Searching among crystals of space group Pm-3m for a wanted shear modulus

Out of 12 crystals of space group Pm-3m, we look for a crystal whose shear modulus comes to 31.0 GPa, allowing 4.0 GPa. Its shear modulus is computed candidate by candidate with PBE in VASP 6.6.1.

The mean nearest-neighbour distance of every candidate is already known from earlier calculations, as the following table shows.

```
candidate  mean nearest-neighbour distance (Å)
Sc3InC                                  2.4671
Ti3GaN4                                 2.1374
Zr3HfN4                                 2.2906
Rb8Se3S                                 3.4547
Ba4SeO3                                 2.9770
Sc3PbB                                  2.5372
Ba4SeS3                                 3.2440
Na8S3O                                  2.6551
MgZn3O4                                 2.1591
Ga3InN4                                 2.2068
CaSn3Se4                                3.0181
Li4I3Cl                                 2.9275
```

Since earlier results for crystals of space group Pm-3m show that a larger mean nearest-neighbour distance mostly goes with a lower shear modulus, the mean nearest-neighbour distance of each candidate serves as a guide in choosing which one to try.

For the first candidate, Zr3HfN4, the shear modulus is found to be 150.8 GPa.

Because the last value is too high, the next candidate should have a larger mean nearest-neighbour distance. Rb8Se3S, at 3.4547 Å, is chosen and yields 6.8 GPa.

Drawing a straight line through the two latest results, we expect the target near a mean nearest-neighbour distance of 3.2591 Å. The closest remaining candidate is Ba4SeS3 (3.2440 Å), which yields 23.5 GPa.

A linear estimate from the last two results places the target at a mean nearest-neighbour distance of roughly 3.1494 Å. Among those left, CaSn3Se4, with 3.0181 Å, is nearest, and its result is 28.0 GPa.

With that, the search is over, since this crystal matches the target within the tolerance after four runs.